In-plane stress of ZnCdCu4Sn2S8 (C2) as a function of biaxial strain in the (001) plane

The aim is to find the biaxial strain in the (001) plane at which ZnCdCu4Sn2S8 (C2) has an in-plane stress of -1.176 GPa, within 0.200 GPa. Method: PBEsol in VASP. The search is limited to -2, -1, +1 and +2 %, as runs at other settings are not possible.

At +2 % the result is 2.429 GPa.

So far the result is too high. Because more stretching needs more tensile stress, the search moves to -1 %, which gives -1.267 GPa.

The result lies within the tolerance, so no further run is needed.